**CoGe (P2_13): the pressure required for a given volume per atom**

Calculations with r2SCAN in VASP 6.6.1 were used to find the pressure at which CoGe (P2_13) has a volume per atom of 11.53 Å³, within 0.02 Å³. Only 0, 2, 4, 6 and 8 GPa are available as settings for these runs.

The first run, at 6 GPa, gave 11.63 Å³.

Because the result so far was too high and pressure lowers the volume per atom, 8 GPa was chosen next. It gave 11.53 Å³. The tolerance is met by this value, so the search was concluded.